The task is to find the share of In replaced by Ga at which In8SbAsP6 (Cm) has a Young's modulus of 88 GPa, to within 1 GPa. The calculations use MACE-MPA-0 in MACE 0.3.16. Only the following settings are available for runs: 25, 62.5, 75 and 100 %.

A first calculation at 100 % yields 100 GPa. The result at the extreme setting exceeds the target, which leaves settings on a single side. Of these, 62.5 % is the next to run, and it returns 86 GPa. We now know the target lies between 62.5 % and 100 %. So we choose 75 % and obtain 89 GPa. The value falls within the tolerance, so no further runs are needed. In all, the search took three runs. An interpolation between the runs places the exact value of 88 GPa at about 70.8 %.